We search 11 crystals of space group I-4m2 for one with a band gap of 3.16 eV. A deviation of up to 0.20 eV is accepted. Each candidate is calculated in turn with HSE06 in VASP. The table below gives the volume per atom for each candidate. These values come from earlier calculations.

```
candidate   volume per atom (Å³)
ZrTiO4                     12.77
In2CuSbSe2                 28.05
Zr2SiGeO8                  11.30
KLiZnTe2                   29.00
In2CuBiSe2                 29.00
Sc2AgAsSe2                 28.02
KLiCdTe2                   31.70
Al2InAs3                   24.56
Ti2SiGeO8                   9.99
Al2AgAsSe2                 24.17
KLiHgTe2                   31.46
```

Within crystals of space group I-4m2, crystals with a larger volume per atom mostly show a smaller band gap. This comes from earlier results. It guides which candidate we try.

We start with Al2AgAsSe2. The calculation gives 1.89 eV.

This result is too low. A crystal with a smaller volume per atom is tried next. That is Zr2SiGeO8, with a volume per atom of 11.30 Å³. It gives 6.53 eV.

The value lies above the target. So the next candidate should have a larger volume per atom. We take ZrTiO4, whose volume per atom is 12.77 Å³. The result is 3.80 eV.

The guiding rule and the results so far point to a volume per atom between 12.77 Å³ and 24.17 Å³. Among the untried candidates, none falls in this interval. The search therefore ends here. Of all the results, ZrTiO4's value of 3.80 eV came closest.